## Finding the biaxial strain in the plane normal to [001] that gives Ta2N (P-3m1) a target pressure

The task is to find the biaxial strain in the plane normal to [001] that gives Ta2N (P-3m1) a pressure of 13.3 GPa, to within 0.1 GPa. The runs use r2SCAN+rVV10 in the unnamed plane-wave code. Calculations are available only at the following settings: -4.47, -4.42, -2.4 and -0.7 %.

The first run, at -4.42 %, gives 13.1 GPa. The value so far is too low. Since stretching a crystal lowers the pressure in it, the next run moves to -4.47 %, which gives 13.3 GPa. Here the result meets the tolerance, and the search ends.